### Crystals of two elements: selection of a crystal with a given minimum direct gap

This search concerns 11 crystals of two elements, of which one with a minimum direct gap within 0.10 eV of 5.68 eV is to be found. Each candidate is evaluated separately in VASP 6.6.1 with DD-PBE0. All structures were relaxed beforehand with r2SCAN, and these geometries were kept for the present calculations. Known values of the mean atomic mass for all candidates are given in the following table.

| candidate | mean atomic mass (u) |
|---|---|
| SiC (zinc blende) | 20.05 |
| LiN3 (C2/m) | 12.24 |
| MgO (P4_2/mnm) | 20.15 |
| ZnO (P4_2/mnm) | 40.69 |
| SeO2 (P2_12_12_1) | 36.99 |
| CaH2 (Pnma) | 14.03 |
| NaN3 (C2/m) | 16.25 |
| ZnS (zinc blende) | 48.72 |
| TeO2 (P2_12_12_1) | 53.20 |
| TiO2 (I4_1/amd) | 26.62 |
| BaH2 (Pnma) | 46.45 |

In earlier results for crystals of two elements, the mean atomic mass and the minimum direct gap mostly move in opposite directions: a higher mean atomic mass goes with a smaller minimum direct gap. This trend is used in selecting the next candidate.

A first calculation for ZnS gave a minimum direct gap of 3.39 eV. Being below the target, the result points to a lower mean atomic mass. For TiO2 (mean atomic mass 26.62 u), the calculation gave 3.93 eV. As the last result is too low, LiN3, with a lower mean atomic mass (12.24 u), was calculated next and gave 6.96 eV. A straight line through the last two results put the target at a mean atomic mass of about 18.31 u. Of the remaining candidates, SiC came nearest (20.05 u) and gave 5.72 eV. A suitable crystal has been found in SiC, with 5.72 eV, after four runs in total.